Among 16 crystals of two elements, the one with an elastic constant C13 of 144 GPa, within 7 GPa, is sought. The elastic constant C13 is calculated with AM05 in SIESTA for one candidate at a time.

For each candidate, the mean nearest-neighbour distance obtained in earlier calculations is shown below.

<table>
<tr><th>candidate</th><th>mean nearest-neighbour distance (Å)</th></tr>
<tr><td>NiO (R-3m)</td><td>2.06</td></tr>
<tr><td>TaN (WC type)</td><td>2.22</td></tr>
<tr><td>NaAu2 (P6/mmm)</td><td>2.79</td></tr>
<tr><td>CdSe (wurtzite)</td><td>2.66</td></tr>
<tr><td>La2O3 (P-3m1)</td><td>2.43</td></tr>
<tr><td>GaN (wurtzite)</td><td>1.95</td></tr>
<tr><td>NaAg2 (P6/mmm)</td><td>2.80</td></tr>
<tr><td>NbN (WC type)</td><td>2.22</td></tr>
<tr><td>HfO2 (rutile)</td><td>2.08</td></tr>
<tr><td>InP (wurtzite)</td><td>2.56</td></tr>
<tr><td>NbAs (I4_1md)</td><td>2.61</td></tr>
<tr><td>NbN (I4_1md)</td><td>2.21</td></tr>
<tr><td>CdTe (wurtzite)</td><td>2.84</td></tr>
<tr><td>MoN2 (P6_3/mmc)</td><td>1.62</td></tr>
<tr><td>AlNi (R-3m)</td><td>2.49</td></tr>
<tr><td>WN2 (P6_3/mmc)</td><td>1.64</td></tr>
</table>

In earlier results for crystals of two elements, the elastic constant C13 is mostly lower when the mean nearest-neighbour distance is larger. The selection of candidates is based on this.

The first candidate is NbAs, for which an elastic constant C13 of 122 GPa is obtained. This result is below the target, so a crystal with a smaller mean nearest-neighbour distance is taken next: AlNi, whose mean nearest-neighbour distance is 2.49 Å. It gives 90 GPa. Contrary to expectation, AlNi gives a value further from the target. This indicates that the mean nearest-neighbour distance is not all that counts, and further candidates are considered. A smaller mean nearest-neighbour distance is sought in the next candidate because the last result lies below the target. This leads to NbN (I4_1md), with 2.21 Å, which gives 158 GPa. This result is above the target, so a crystal with a larger mean nearest-neighbour distance is taken next: NbN (WC type), whose mean nearest-neighbour distance is 2.22 Å. It gives 144 GPa. The target is met by NbN (WC type), with a value of 144 GPa. The search required four runs.